### Determination of the biaxial strain in the (11-20) plane at which MgCdHgSe3 (P3m1) attains a given volume per atom

The volume per atom of MgCdHgSe3 (P3m1) is to be brought to 28.010 Å³, with a tolerance of 0.050 Å³, by varying the biaxial strain in the (11-20) plane. All values are obtained from r2SCAN calculations in VASP. The settings at which a calculation may be performed are restricted to -1.6, -0.8, 0, +0.8 and +1.6 %.

The first run, at 0 %, gives 28.225 Å³.

It is known that stretching a crystal usually gives it more volume. With the current value too high, the setting is therefore moved to −0.8 %, and 27.999 Å³ is obtained.

The required value, 28.010 Å³, is reproduced within the tolerance, and the search is concluded.

From interpolation between the runs, the setting for exactly 28.010 Å³ is estimated to be about −0.761 %.